The electron affinity of films with (001) faces: a search for a target value

The task is to find, among 13 films with (001) faces, a crystal with an electron affinity of 1.1 eV, give or take 0.1 eV. Calculations with revTPSS, carried out in VASP, are made for one candidate after another. Before these calculations, the crystal structures had been relaxed with a different method, namely r2SCAN.

The band gap of every candidate is already known from earlier calculations, as the following table shows.

| candidate | crystal structure | film | band gap (eV) |
|---|---|---|---|
| InI(001) | Cmcm | 11.7 Å | 1.84 |
| CsAgCl2(001) | Cmcm | 11.1 Å | 2.92 |
| AlSiP3(001) | Pnma | 12.1 Å | 0.57 |
| Al2O3(001) | C2/m | 10.9 Å | 3.02 |
| MgTi2O5(001) | Cmcm | 10.0 Å | 2.42 |
| SiGeO4(001) | P-42_1m | 16.8 Å | 1.27 |
| GeO2(001) | rutile | 5.8 Å | 2.64 |
| PtSbAs(001) | P2_13 | 6.2 Å | 0.34 |
| PbS(001) | rock salt | 6.0 Å | 1.84 |
| CsClO4(001) | F-43m | 12.1 Å | 5.97 |
| Ag4WO4(001) | I4/mmm | 9.7 Å | 1.45 |
| PbF2(001) | Pnma | 11.5 Å | 4.44 |
| Pb3Se2S(001) | Immm | 19.2 Å | 0.31 |

The choice of candidates is guided by what earlier results show for films with (001) faces, namely that those with a larger band gap mostly have a smaller electron affinity.

1. We start with Ag4WO4(001), for which the calculation gives 3.8 eV.
2. Being above the target, the result points toward a larger band gap, so we calculate CsClO4(001) (5.97 eV) and find 1.1 eV.

With that, the search is over, since this crystal matches the target within the tolerance after two runs.